For Ta3NbO10 (Pm), we search for the biaxial strain in the (001) plane that gives a band gap of 2.801 eV within 0.010 eV. The calculations use LDA in VASP. Calculations are possible at 0, +1.2, +2.4 and +3.6 % and at no intermediate or further settings.

The first run, at 0 %, gives 2.826 eV. A first result above the target at the outermost setting leaves only one direction open. The search therefore turns to +1.2 % and finds 2.768 eV. No available setting meets the target. The neighbours 0 % and +1.2 % bracket 2.801 eV, yet both miss it by more than the tolerance. 0 % comes closest, at 2.826 eV, and linear interpolation places the target near +0.5 %.